Which thickness of a film with (110) faces gives VB (rock salt) a mean nearest-neighbour distance of 2.096 Å, to within 0.001 Å? This is determined by calculations with PET-MAD-S 1.6 in UPET. The choice of setting is restricted to 6.1, 7.6, 9.1 and 10.6 Å.

Run 1, at 9.1 Å: 2.103 Å. Since one run cannot show the direction, and the value is above the target, the next run is at 7.6 Å. It yields 2.096 Å. This is within the tolerance, and the search ends after two runs.